Using PBE in VASP, we look for the biaxial strain in the (001) plane at which Ni3PtSi2Ge2 (Pm) reaches a volume per atom of 13.742 Å³, allowing 0.008 Å³ either way. Runs can only be done at the following settings: -1.5, -1, -0.5 and 0 %.

The first result, at 0 %, is 13.800 Å³. Running −0.5 % next gives 13.745 Å³. The choice of side comes from the fact that stretching a crystal usually gives it more volume, and the value before it was too high. This is close enough to the target of 13.742 Å³, which ends the search after two runs.